This search targets an effective electron mass of 1.48 mₑ (within 0.01 mₑ) for TiO2 (Pbca), varying the biaxial strain in the (001) plane. All runs use PBEsol in VASP 6.6.1. Runs can be performed at -0.5, 0, +0.5 and +1 %, but not at any intermediate setting.

At -0.5 %, the first result is 1.39 mₑ. The first run used an end setting of the range and gave a value that is too low, so only settings on one side remain. We therefore continue with +0.5 %, which gives 1.53 mₑ. Drawing a straight line through the latest two points puts the target near +0.14 %. At 0 %, the closest setting, the result is 1.48 mₑ. That result meets the target of 1.48 mₑ within the tolerance, and we stop after three runs.